We search 12 crystals that contain arsenic for one with a bulk modulus of 64.9 GPa to within 0.7 GPa, computing each candidate in turn with LDA in CP2K.

The candidates and their formation energy, as obtained in earlier calculations, are:

```json
[
  {"candidate": "AlGaBiAs (I2_12_12_1)", "formation energy (eV/atom)": -0.1750},
  {"candidate": "Al4SbAs3 (P-43m)", "formation energy (eV/atom)": -0.3973},
  {"candidate": "In3BAs2P2 (Pmm2)", "formation energy (eV/atom)": -0.0160},
  {"candidate": "Ga2InAs3 (I-4m2)", "formation energy (eV/atom)": -0.2694},
  {"candidate": "In2AsP (I-42d)", "formation energy (eV/atom)": -0.2139},
  {"candidate": "Al3Sb2As (P3m1)", "formation energy (eV/atom)": -0.2621},
  {"candidate": "Rb2BiAsO6 (Fm-3m)", "formation energy (eV/atom)": -1.2349},
  {"candidate": "Al2GaAs3 (P3m1)", "formation energy (eV/atom)": -0.4428},
  {"candidate": "Ga4SbAsP2 (I-4)", "formation energy (eV/atom)": -0.3080},
  {"candidate": "Al3Ga3SbAs5 (P3m1)", "formation energy (eV/atom)": -0.3638},
  {"candidate": "TiCoAs (half-Heusler)", "formation energy (eV/atom)": -0.9368},
  {"candidate": "GaInBiAs (Pmm2)", "formation energy (eV/atom)": -0.0691}
]
```

Guided by earlier results for crystals that contain arsenic, in which the bulk modulus is mostly lower where the formation energy is higher, the search proceeds accordingly.

First, Al2GaAs3 is calculated, yielding 74.2 GPa. This is too high, so a crystal with a higher formation energy follows: Al3Ga3SbAs5, with -0.3638 eV/atom. It gives 69.4 GPa. The last two results, joined by a straight line, point to a formation energy of roughly -0.2897 eV/atom. Ga4SbAsP2, with -0.3080 eV/atom, is nearest among those left and returns 75.5 GPa. Against expectation, the value for Ga4SbAsP2 moved away from the target, showing that formation energy is not all that counts. Since the value lies above the target, we choose In2AsP, a crystal with a higher formation energy (-0.2139 eV/atom). It returns 64.5 GPa. No further candidates need to be examined, since this crystal meets the tolerance.